The following question is considered: which of 11 crystals that contain silicon has a formation energy of −3.0125 eV/atom, within 0.1000 eV/atom? The formation energy is obtained with MACE-MPA-0+D3(BJ) in MACE, one candidate after another. Values of the mean nearest-neighbour distance are available from earlier calculations for all candidates and are summarised in the following table.

```
candidate,mean nearest-neighbour distance (Å)
SiGeSn2O8 (P2_1),1.88
Be2SiGeAs3P (P1),2.21
SiO2 (Fd-3m),1.61
Cd2SiGeN4 (I-4),1.90
Si3Bi2O9 (P6_3/m),1.71
Si5GeN8 (R-3m),1.82
ZrSi2GeSn2N8 (Pm),1.84
Zr2SiGeO8 (I-4),1.80
ZrHfSiPbO8 (I-4m2),1.88
Si2GeN4 (Pm),1.75
Si3N4 (P6_3/m),1.73
```

The choice is guided by a trend seen in earlier results for crystals that contain silicon: among them, a larger mean nearest-neighbour distance mostly goes with a higher formation energy. A value of −2.4900 eV/atom results for Si3Bi2O9, the first candidate. A crystal with a smaller mean nearest-neighbour distance is needed because the last value is too high. The choice falls on SiO2 (mean nearest-neighbour distance 1.61 Å), which gives −2.9616 eV/atom. The target of −3.0125 eV/atom is met within the tolerance, and the search among the crystals ends here.